**Searching among crystals of space group C2/m for a given density**

Which of 10 crystals of space group C2/m has a density of 8.139 g/cm³, within 0.400 g/cm³? The density is calculated with r2SCAN in VASP 6.6.1, one candidate at a time.

For all candidates the mean atomic mass is known beforehand:

\begin{tabular}{lr}
\hline
candidate & mean atomic mass (u) \\
\hline
Mg2C3 & 16.93 \\
TiO2 & 26.62 \\
NbAs2 & 80.92 \\
InSe & 96.90 \\
NbSb2 & 112.14 \\
AgO2 & 46.62 \\
Hg & 200.59 \\
Cs & 132.91 \\
Ta2H & 120.97 \\
NiO2 & 30.23 \\
\hline
\end{tabular}

In earlier results for crystals of space group C2/m, mean atomic mass and density mostly rise together, a higher mean atomic mass coming with a higher density. The next candidate is chosen accordingly.

For Ta2H, the first candidate, the density is 15.778 g/cm³. This is more than the target, which points toward a lower mean atomic mass. Mg2C3, with 16.93 u, gives 2.588 g/cm³. Through the last two results, a straight line meets the target near a mean atomic mass of 60.72 u. AgO2, with 46.62 u, is closest of those left and gives 6.791 g/cm³. The value is too low, so InSe is tried next for its higher mean atomic mass of 96.90 u. It gives 5.634 g/cm³. InSe does not follow the rule of thumb: its result is further from the target. Other factors besides the mean atomic mass play a part, and the search continues. Since the value falls short of the target, the search moves to NbSb2, whose mean atomic mass of 112.14 u is higher. Its result is 8.135 g/cm³. Being close enough to 8.139 g/cm³, this crystal ends the search.